### Finding the biaxial strain in the (0001) plane that gives AlH3 (R-3c) a target minimum direct gap

Using FLEUR MaX-R8.1 at the revPBE level, we searched for the biaxial strain in the (0001) plane giving AlH3 (R-3c) a minimum direct gap of 2.79 eV, within 0.01 eV. The crystal structures had been relaxed beforehand with PBEsol. Only -0.75, 0, +0.75 and +1.5 % can be used as settings for the runs.

The first run, at 0 %, gives 2.82 eV.

That is too high, and one run does not show which way to go, so we tried +0.75 % next, which gives 2.79 eV. That falls within the tolerance, which ends the search after two runs.